### Finding the biaxial strain in the (001) plane that gives Cr2WB3 (Amm2) a target in-plane stress

At which biaxial strain in the (001) plane does the in-plane stress of Cr2WB3 (Amm2) come to 5.5 GPa, within 1.0 GPa? This was determined from PET-OMat-S calculations in UPET. It should be kept in mind that calculations are possible at -2, -1, +1 and +2 % and at no other settings.

Starting at -1 %, the result is -5.6 GPa. The value so far is too low. Since more stretching needs more tensile stress, the next run uses +2 %, which gives 9.9 GPa. A straight line through the last two runs reaches the target at about +1.1 %. The nearest available setting is +1 %, which gives 5.2 GPa. The result is close enough to the target of 5.5 GPa, and three runs were needed in total.